The aim is to find, among 10 crystals that contain barium, a crystal whose mean nearest-neighbour distance is 2.150 Å to within 0.060 Å. The mean nearest-neighbour distance was computed with PBEsol+D3 in SIESTA 5.4.2, one candidate at a time.

Before the search, the mean atomic mass of each candidate was already available. It is listed below.

```
candidate	structure	mean atomic mass (u)
BaBr2	Pnma	99.0
BaI2	Pnma	130.4
BaF2	fluorite	58.4
Ba2Zn3As2O2	I4/mmm	72.5
BaLi2MgP2O8	P-3	26.1
BaCO3	R-3c	39.5
BaSrCl4	P4/mmm	61.1
BaClF	P4/nmm	63.9
BaCd2P2	P-3m1	84.8
Ba2BiSbO6	Fm-3m	70.1
```

The choice is guided by earlier results for crystals that contain barium: those with a higher mean atomic mass mostly also have a larger mean nearest-neighbour distance.

For the first candidate, BaBr2, the calculation yields a mean nearest-neighbour distance of 3.229 Å. Since the result is too high, we moved to a lower mean atomic mass and calculated BaCO3 (39.5 u), obtaining 1.573 Å. The linear estimate based on the last two results is a mean atomic mass of about 60.2 u. We therefore calculated BaSrCl4, whose mean atomic mass of 61.1 u is the closest among those left, and obtained 3.035 Å. A linear estimate from the last two results places the target near a mean atomic mass of 48.0 u. The closest remaining candidate is BaF2, at 58.4 u, which gives 2.656 Å. Taken together, the results so far and the rule that guided the search place the wanted crystal at a mean atomic mass between 39.5 u and 58.4 u. None of the candidates not yet computed falls within this interval, so the search ends here. The closest result was obtained for BaF2, at 2.656 Å.